The question is which of these 10 sheets that contain tin has an electron affinity of 4.260 eV, within 0.080 eV. The electron affinity is calculated with HSE03 in VASP 6.6.1, one candidate at a time. These runs start from structures that had already been relaxed with PBE.

Earlier calculations give the band gap for every candidate, listed below.

| candidate | band gap (eV) |
|---|---|
| TiSnS4 | 0.58 |
| ZrSnS4 | 0.90 |
| ZrSn2S6 | 1.58 |
| PtSnSe4 | 1.42 |
| SnS2 | 2.20 |
| TiSn3SeS7 | 1.08 |
| Sn2SeS | 1.48 |
| HgSnCl4 | 2.61 |
| HfSnS4 | 0.98 |
| GeSnCl4 | 3.07 |

The choice follows a trend seen in earlier results for sheets that contain tin: those with a larger band gap mostly have a smaller electron affinity.

For TiSn3SeS7, the first candidate, the result is 5.874 eV.

The last result lies above the target. Going to a larger band gap, the choice is SnS2 with 2.20 eV, giving 5.098 eV.

That is too high, so the next pick has a larger band gap: GeSnCl4, with 3.07 eV. It gives 4.255 eV.

That matches the target within the tolerance, so the search stops with this crystal.